On the pressure required for a specified mean nearest-neighbour distance in AlRu (CsCl type)

Calculations with PBE in SIESTA 5.4.2 are used to find the pressure at which the mean nearest-neighbour distance of AlRu (CsCl type) matches 2.5737 Å, with a tolerance of 0.0040 Å. Runs were possible at 0, 3, 6 and 12 GPa only, and the discussion below is confined to these settings.

A first run is made at 0 GPa, yielding 2.6082 Å.
At 6 GPa, the calculation gives 2.5841 Å. This setting was selected because the preceding value was too high and because pressure usually brings the atoms closer together.
The value moved towards the target but did not reach it. A calculation further along, at 12 GPa, gives 2.5621 Å.
A linear interpolation between the results for 6 GPa and 12 GPa suggests that the target of 2.5737 Å would be reached at approximately 8.8 GPa. These two settings are neighbours, however, and neither yields a result within the tolerance, so the search ends without a match. The closer of them is 6 GPa, with 2.5841 Å.

The table that follows records each run in turn, from the first to the last.

```json
[
  {"pressure (GPa)": 0, "mean nearest-neighbour distance (Å)": 2.6082},
  {"pressure (GPa)": 6, "mean nearest-neighbour distance (Å)": 2.5841},
  {"pressure (GPa)": 12, "mean nearest-neighbour distance (Å)": 2.5621}
]
```